# Pressure required for a given density of Cd4Te2SeS (Pm)

Calculations with MACE-MPA-0 in MACE are used to find the pressure that brings the density of Cd4Te2SeS (Pm) to 5.52 g/cm³ within 0.01 g/cm³. Calculations are available only at the following settings: 0, 0.5, 1, 1.5 and 2 GPa.

An initial run is made at 0 GPa and gives 5.27 g/cm³. The value so far is too low. Since pressure raises the density, the next run uses 1 GPa, which gives 5.40 g/cm³.

Drawing a straight line through the two most recent results gives an estimate of about 1.92 GPa. At 2 GPa, the nearest setting available, the value is 5.52 g/cm³. With 5.52 g/cm³ at 2 GPa, the result lies within the tolerance, and the search is concluded after three runs.